**Search across films that contain tellurium for a given electron affinity**

The aim is to find, among 11 films that contain tellurium, one with an electron affinity of 3.544 eV within 0.050 eV. Candidates are calculated one by one using WC in GPAW 26.7.0. The geometries used here were obtained from an earlier relaxation with PBE. For reference, the table below lists the band gap of every candidate, taken from earlier calculations.

| candidate | crystal structure | film | band gap (eV) |
|---|---|---|---|
| MgZn2CdTe4(010) | Cm | 4.5 Å | 2.481 |
| CdTe(10-10) | P3_221 | 13.3 Å | 1.014 |
| ZnTe(110) | zinc blende | 6.5 Å | 1.742 |
| BiSbTe2Se(010) | Cm | 4.2 Å | 1.435 |
| TeO2(001) | P2_12_12_1 | 17.6 Å | 2.939 |
| GaAuTeS(11-20) | R3m | 8.5 Å | 1.107 |
| Pb2TeS(11-20) | R-3m | 8.9 Å | 1.169 |
| Ge2Sb2Te5(010) | Cm | 12.2 Å | 0.543 |
| GeSn2Te2Se(11-20) | P3m1 | 6.5 Å | 0.629 |
| Tl6TeO6(0001) | R-3 | 11.2 Å | 1.699 |
| InTe(100) | I4/mcm | 12.9 Å | 0.325 |

Among films that contain tellurium, a larger band gap has mostly gone with a smaller electron affinity in earlier results. The search uses this to decide which candidate to try.

For the first candidate, InTe(100), the result is 4.653 eV. Since the value is too high, ZnTe(110) is tried next because of its larger band gap of 1.742 eV. Its result is 3.544 eV. As this falls within the tolerance, the search ends with this crystal after two runs.